I want to find which of 13 crystals of space group C2/m has a formation energy of −2.1949 eV/atom, within 0.1000 eV/atom. I calculate the formation energy for one candidate at a time with LDA in Quantum ESPRESSO. Listing the volume per atom of each candidate, taken from calculations done before:

\begin{tabular}{lr}
\hline
candidate & volume per atom (Å³) \\
\hline
Zr4ZnPt & 19.0 \\
Al2O3 & 9.2 \\
Ga2O3 & 10.3 \\
AlInO3 & 10.6 \\
Ti4ZnPt & 15.0 \\
Hf4ZnPt & 18.3 \\
Co4Ru3 & 11.2 \\
CoSi & 10.3 \\
Mo6C5 & 10.9 \\
CoNi2Pd3 & 12.4 \\
AlInCu2O4 & 11.4 \\
CoNi6Pt7 & 12.5 \\
Mn2P2O7 & 11.0 \\
\hline
\end{tabular}

Among crystals of space group C2/m, a larger volume per atom has mostly gone with a higher formation energy in earlier results, so I let that guide the choice.

1. Starting with CoNi2Pd3, I get a formation energy of 0.0954 eV/atom.
2. That is too high, so next is a crystal with a smaller volume per atom: Al2O3, at 9.2 Å³. It gives −3.3844 eV/atom.
3. Below target. Next candidate: Co4Ru3, volume per atom 11.2 Å³, which is larger. It gives 0.1537 eV/atom.
4. Too high. I moved to Ga2O3, whose volume per atom is smaller (10.3 Å³), and got −2.1947 eV/atom.

That matches −2.1949 eV/atom within tolerance, so I have my crystal.